This search looks for the strain along [0001] under uniaxial stress at which the transverse strain of AlN (wurtzite) equals 0.552 %, with a tolerance of 0.050 %. The calculations are done with MEAM in LAMMPS. No setting other than -1.6, -0.8, +0.8 and +1.6 % is available for a run.

At +0.8 %, the starting point, the result is −0.263 %.
The value so far is too low. Since a crystal that is stretched in one direction usually shrinks across it, the next setting is −1.6 %. It gives 0.550 %.
The search ends here, after two runs. The result is within the tolerance.